### Finding a target ionisation energy among single layers that contain sulfur

Which of 11 single layers that contain sulfur has an ionisation energy of 7.45 eV, within 0.07 eV? We calculate the ionisation energy one candidate at a time with HSEsol in VASP. A relaxation with r2SCAN provides the crystal structures used here. For each candidate, the table gives the band gap known from earlier calculations.

```
candidate      band gap (eV)
BiSbTe2S               1.212
Bi2Sb2Te4SeS           1.099
HfS2                   2.096
ZrHf3Te2Se4S2          0.683
HfSnS4                 1.126
Hf2TeSe2S              0.714
Zr3HfTe2Se4S2          0.655
SnS2                   2.418
WS2                    2.279
ZrHfTeSe2S             0.656
Zr2TeSe2S              0.656
```

For single layers that contain sulfur, earlier results link a larger band gap mostly to a higher ionisation energy. We pick candidates with this in mind.

The first candidate is BiSbTe2S, and its ionisation energy comes out as 5.68 eV. That is too low, so we take a crystal with a larger band gap: SnS2, with 2.418 eV. It gives 7.43 eV. The result satisfies the target 7.45 eV, so the search ends here. It takes two runs.